## Locating the biaxial strain in the (001) plane at which Mg3BN3 (P4/mmm) reaches a set band gap

Find the biaxial strain in the (001) plane for which the band gap of Mg3BN3 (P4/mmm) is 0.441 eV, to within 0.010 eV. The band gap comes from PBEsol calculations in VASP. The available settings are -3, -2, -1 and 0 %. There are no runs at any other setting.

At 0 %, the result is 0.151 eV. Too low at an extreme setting means the search can only move one way. The next run uses −1 % and returns 0.246 eV. A linear estimate from the last two runs gives about −3.1 %. The closest available setting is −3 %, and it gives 0.446 eV. That is close enough to 0.441 eV, within the tolerance, so the search ends after three runs.